# Finding the strain along [010] under uniaxial stress that gives W2MoSeS5 (Cm) a chosen density

At which strain along [010] under uniaxial stress does the density of W2MoSeS5 (Cm) come to 7.22 g/cm³? The tolerance is 0.01 g/cm³. To answer this, I ran PBE+D3(BJ) calculations in VASP 6.6.1. Runs are possible only at the following settings: -2, -1, 0, +1 and +2 %.

At -1 %, the first run gives 7.34 g/cm³.

So far the result is too high. Since stretching a crystal usually lowers its density, the next setting should be 0 %. The run with 0 % gives 7.30 g/cm³.

A straight line through the last two runs reaches the target at about +2.0 %. The nearest available setting is +2 %. It gives 7.22 g/cm³.

The result matches 7.22 g/cm³ within the tolerance. So the search stops after three runs.